Selection of crystals that contain sulfur by mean nearest-neighbour distance

The search looked for a mean nearest-neighbour distance of 2.6983 Å, within 0.0200 Å, among 10 crystals that contain sulfur. Each candidate was calculated in turn in UPET 0.3.1 at the PET-OMAD-S level. Each candidate's mean atomic mass had been known before the search and is given here.

| candidate | structure | mean atomic mass (u) |
|---|---|---|
| HgS | rock salt | 116 |
| Bi2S3 | R-3m | 103 |
| Al2Cu2Se3S | C2 | 56 |
| VPbS2 | P6_3/mmc | 81 |
| Sc2GeTe2S2 | I-4m2 | 69 |
| Mg2Cd6Se5S3 | R3m | 76 |
| ZnCdC4S4N4 | I-4 | 29 |
| Ag3SBr | R3 | 87 |
| Hg5Se4S | I-4m2 | 135 |
| MgPb2SeS2 | I4/mmm | 97 |

Earlier results for crystals that contain sulfur showed that those with a higher mean atomic mass mostly had a larger mean nearest-neighbour distance, and this guided the choice of candidates.

1. First, Mg2Cd6Se5S3 was taken, giving a mean nearest-neighbour distance of 2.7372 Å.
2. A candidate with a lower mean atomic mass was needed because the result was too high. Sc2GeTe2S2, with 69 u, gave 2.6926 Å.

The crystal therefore met the requirement, and the search stopped here.